At what biaxial strain in its plane does the film height of ScTeCl (single layer) reach 3.092 Å, within 0.007 Å? Calculations with PBEsol in Quantum ESPRESSO are used to answer this. Calculations are available at the following settings only: 0, +1, +2 and +3 %.

The first calculation, at 0 %, yields 3.144 Å. At the extreme setting used first, the value was too high. This leaves only the settings on one side to be tried. The run at +1 % gives 3.112 Å. The straight line through the two most recent results meets the target at about +1.6 %. The nearest possible setting is +2 %, and it gives 3.079 Å. The target of 3.092 Å lies between the results for +1 % and +2 %, which are neighbouring settings, but neither falls within the tolerance. The closer of the two is +2 %, at 3.079 Å. A linear interpolation between them reaches the target at about +1.6 %.